This section looks for the strain along [0001] under uniaxial stress at which the uniaxial stress of CuPt (R-3m) comes to 2.33 GPa (to within 0.50 GPa). The calculations use PET-OMat-S in UPET 0.3.1. Only the settings -2, -1, +1 and +2 % are available for calculation.

We begin at +2 %, which gives 4.41 GPa. As things stand the result is too high. We know that more stretching needs more tensile stress, and this points towards +1 %. That setting gives 2.23 GPa. This is within the tolerance of the target, and the search is complete. If we interpolate between the runs, the value of exactly 2.33 GPa corresponds to about +1.05 %.